I go through 11 crystals that contain zinc one by one, calculating the formation energy with SevenNet-l3i5 in SevenNet 0.13.0, until one is within 0.0200 eV/atom of -0.8135 eV/atom. I collect the mean nearest-neighbour distance of each candidate from earlier calculations in the table below.

| candidate | structure | mean nearest-neighbour distance (Å) |
|---|---|---|
| Zn7HgSe7S | Pm | 2.468 |
| ZnS | zinc blende | 2.360 |
| Zn2Sn3S5 | I4/mmm | 2.551 |
| ZnPb5Se2S4 | C2/m | 2.711 |
| Zn7Te2Se2S3 | Imm2 | 2.437 |
| Cs2Zn3N2O | P6/mmm | 2.446 |
| Zn2SeS | R3m | 2.392 |
| ZnBi2O6 | P4_2/mnm | 2.116 |
| Mg2ZnAu3 | P-3m1 | 2.809 |
| RbKZn2F6 | Fm-3m | 2.251 |
| Zn5Hg2SeS6 | R3m | 2.402 |

My choice follows earlier results for crystals that contain zinc, in which a larger mean nearest-neighbour distance mostly came with a higher formation energy. First candidate: Zn7HgSe7S. Its formation energy comes out as -0.6401 eV/atom. Too high. I switch to a smaller mean nearest-neighbour distance, choosing Zn5Hg2SeS6 at 2.402 Å: -0.5786 eV/atom. The result for Zn5Hg2SeS6 moved away from the target, against the rule of thumb, so mean nearest-neighbour distance is not all that counts. I carry on. Since the value is too high, I pick ZnS, whose mean nearest-neighbour distance is smaller at 2.360 Å. Result: -0.8187 eV/atom. This is the crystal I was looking for, and the search ends after three runs.